The task is to find which of 11 crystals that contain lutetium has a band gap of 2.396 eV, to within 0.200 eV. The band gap is calculated for one candidate at a time with PBE in FLEUR.

The mean atomic mass of each candidate is already known and is listed below.

| candidate | mean atomic mass (u) |
|---|---|
| LuNbO4 (Cmmm) | 55 |
| La2LuYO6 (P3m1) | 64 |
| CaLu2ZrCu4 (R-3m) | 92 |
| Lu3PbS4 (Pm-3m) | 108 |
| Lu2AgGe2 (P4/mbm) | 121 |
| LuTaN2F2 (P-4m2) | 70 |
| LuZr (P-3m1) | 133 |
| LuAl2GaO6 (R3) | 39 |
| LaLuAl2O6 (P-3m1) | 46 |
| LuSi2 (P6/mmm) | 77 |
| LuTaO4 (Cmmm) | 70 |

Past results for crystals that contain lutetium suggest that a higher mean atomic mass mostly means a smaller band gap, and this is used to guide the search.

We began with LuZr, which gives 0.000 eV. Next comes CaLu2ZrCu4, chosen for its lower mean atomic mass of 92 u because the last result was too low, and it yields 0.000 eV. The value falls short of the target. We therefore moved to LaLuAl2O6, whose mean atomic mass is lower at 46 u, and obtained 3.237 eV. From the last two results, a linear estimate puts the target at a mean atomic mass of roughly 58 u. Among those left, LuNbO4 is nearest with 55 u. It yielded 2.282 eV. That identifies the crystal sought. The search is complete after four runs.